Among 11 crystals that contain tellurium, one with an effective hole mass within 0.020 mₑ of 0.176 mₑ is sought. Calculations with PBE in GPAW with local orbitals are run for one candidate at a time. From earlier calculations, the candidates have the following values of the minimum direct gap.

```
candidate,structure,minimum direct gap (eV)
Cd5Pb3Te8,Cm,1.2
Cd4Te3Se,P3m1,0.3
Zn3Cd5Te8,Cm,0.7
HfTeO4,Cmmm,1.8
Zn2TeSe,P3m1,0.5
Cd5Te3Se2,Cm,0.4
Cd3Pb2TeSe4,Cm,1.2
Mg5Te3Se2,Cm,1.9
Cd7Te4Se2S,Cm,0.4
Pb4Te3Se,P3m1,1.1
Zn4Te2SeS,P3m1,0.4
```

The choice of candidates follows a pattern seen in earlier results for crystals that contain tellurium: a larger minimum direct gap mostly comes with a larger effective hole mass.

For Mg5Te3Se2, the first candidate, the result is 0.667 mₑ.

That is too high, so a crystal with a smaller minimum direct gap comes next: Cd5Pb3Te8, with 1.2 eV. It gives 0.669 mₑ.

Contrary to the rule of thumb, Cd5Pb3Te8 took the value further from the target. Clearly minimum direct gap does not decide everything, and the search continues. With the result too high, Zn3Cd5Te8 follows, having a smaller minimum direct gap of 0.7 eV. It gives 0.164 mₑ.

That makes it the crystal sought, and the search stops after three runs.